Pressure needed for a target lattice parameter a of NaCl (rock salt)

The question is at which pressure the lattice parameter a of NaCl (rock salt) comes to 5.301 Å, within 0.020 Å. The runs use PET-OMat-S in UPET 0.3.1. The choice of setting is limited to 0, 2, 4, 6 and 8 GPa.

Start at 2 GPa. The run gives 5.559 Å. The value is too high. We know that pressure usually shortens the lattice parameters. So we move to 6 GPa. The result is 5.377 Å. From the last two runs, a straight line puts the target at about 7.7 GPa. At 8 GPa, the closest setting, the run gives 5.310 Å. This is close enough. The search stops.